# Crystals of space group P-6m2 screened for a given density

Which of 12 crystals of space group P-6m2 has a density of 10.774 g/cm³, within 0.600 g/cm³? Candidates were calculated one at a time with PBEsol in GPAW.

The mean atomic mass of each candidate was already known and is listed below.

| candidate | mean atomic mass (u) |
|---|---|
| HfTi3AlN3 | 48.89 |
| Zn3Au | 98.28 |
| CoCu2Sn | 76.18 |
| Ti2S2O | 35.17 |
| NbIr6W | 178.76 |
| Na6BiP | 47.24 |
| NbW4MoC6 | 83.02 |
| Fe2AsBr | 66.63 |
| Fe2TeSe | 79.57 |
| RuMo2N3 | 55.83 |
| K3Br2Cl | 52.09 |
| VPt4Ge | 150.65 |

Previous results for crystals of space group P-6m2 indicated that the density mostly rose with the mean atomic mass, those with a higher mean atomic mass having a higher density. The search followed this.

CoCu2Sn came first and gave a density of 8.188 g/cm³.

Too low, so the search moved to a higher mean atomic mass, choosing Zn3Au at 98.28 u. It gave 10.873 g/cm³.

The search closed with Zn3Au, whose value of 10.873 g/cm³ met the target of 10.774 g/cm³.